Using HSE06 in VASP, the minimum direct gap of 8 crystals that contain oxygen is calculated one candidate at a time until one lies within 0.10 eV of 2.65 eV. Earlier calculations give the formation energy for every candidate, as shown in the following table.

| candidate | structure | formation energy (eV/atom) |
|---|---|---|
| Ba2Al3GaO8 | P3 | -2.9931 |
| GaAsO3 | R3m | -1.5268 |
| CaZrO3 | I4/mcm | -3.4089 |
| Zn2GaNO2 | Cmc2_1 | -1.2246 |
| GaBiTeO6 | P312 | -1.4036 |
| Ba3CdO4 | Amm2 | -2.1570 |
| Ta2O5 | Cmmm | -2.9643 |
| Mg2NbAlO6 | Fm-3m | -2.5217 |

Among crystals that contain oxygen, a higher formation energy has mostly gone with a smaller minimum direct gap in earlier results, and the search uses this as a guide.

A first calculation for Mg2NbAlO6 gives 3.16 eV. Being above the target, this calls for a higher formation energy. GaAsO3, at -1.5268 eV/atom, gives 5.24 eV. The result for GaAsO3 moved away from the target, against the rule of thumb, so the formation energy is not all that counts. The search continues. Being above the target, this calls for a higher formation energy. Zn2GaNO2, at -1.2246 eV/atom, gives 2.61 eV. This crystal satisfies the tolerance and is the one looked for, and the search concludes after three runs.